What biaxial strain in the (001) plane gives GaCo (CsCl type) the wanted density of states near the Fermi level

Aim of these runs: find the biaxial strain in the (001) plane at which the density of states near the Fermi level of GaCo (CsCl type) comes to 0.509 states/eV per atom within 0.010 states/eV per atom. Method: PBEsol, program: Elk 10.4.9. Structure relaxation was done earlier, with r2SCAN. My calculations are restricted to -4.5, -3, -1.5 and 0 %, so the answer has to come from those runs.

I start at 0 %, which gives 0.709 states/eV per atom.

The first run already sat at an end of the available settings and gave a value that is too high. Only one direction is left to try. I took −3 %, which gives 0.511 states/eV per atom.

Close enough to 0.509 states/eV per atom. I stop the search after two runs.